### Searching crystals that contain aluminium for a target formation energy

Using PBEsol in VASP 6.6.1, candidates from 12 crystals that contain aluminium are calculated one after the other until one has a formation energy within 0.1000 eV/atom of −2.7868 eV/atom.

Earlier calculations already give the volume per atom of every candidate, listed below.

```
candidate	structure	volume per atom (Å³)
AlGa3Se6	R3	21.069
AlCoAg	I4mm	13.389
La3AlFe2O9	Cmmm	11.014
AlGaIn2As4	I-4	25.324
TiAl2Mo	Pmmm	15.245
Mg2TaAlO6	Fm-3m	10.861
Al3In2As5	I-4m2	24.885
ScAl2InN4	R-3m	10.090
Al2Pt9Ge	P4/mmm	14.659
Al2GaAs2P	Cm	21.978
LaYAl2O6	P3m1	11.752
BaAl2Ga2	Imm2	22.292
```

Among crystals that contain aluminium, a larger volume per atom has mostly gone with a higher formation energy in earlier results, so the choice is made with that in mind.

For Al3In2As5, the first candidate, the calculated formation energy is −0.3257 eV/atom.

With the value too high, LaYAl2O6 comes next for its smaller volume per atom of 11.752 Å³, and it gives −2.8840 eV/atom.

This is the crystal we were looking for, so the search stops here.